Matching a required change in volume per atom of Zr2Ti3N5 (R-3m) through the pressure

Using PET-OMat-S in UPET, we searched for the pressure at which the change in volume per atom of Zr2Ti3N5 (R-3m) came to -1.738 %, within 0.080 %. Calculations could be done only for the settings 1.5, 3, 4.5 and 6 GPa, and no values between or beyond these were available.

I started at 3 GPa, which gave -1.161 %. The value was above the target. Since one run could not show the direction, a second run was made at 1.5 GPa, which gave -0.587 %. The last two runs, joined by a straight line, pointed to about 4.5 GPa. Since the nearest available setting was 4.5 GPa, the run was made there. It gave -1.722 %. This met the target of -1.738 % within the tolerance, so the search was complete.